We seek the share of Ir replaced by Co at which IrMo (Pmma) has a lattice parameter a of 4.4117 Å, within 0.0100 Å. The answer comes from PBEsol calculations in VASP 6.6.1. The calculations can be done at 0, 37.5, 62.5, 75 and 100 % only.

A first run at 37.5 % gives 4.3536 Å. This lies below the target. To learn which way to go, a second run follows at 0 %. It yields 4.4114 Å. This is close enough to the target of 4.4117 Å. The search stops here.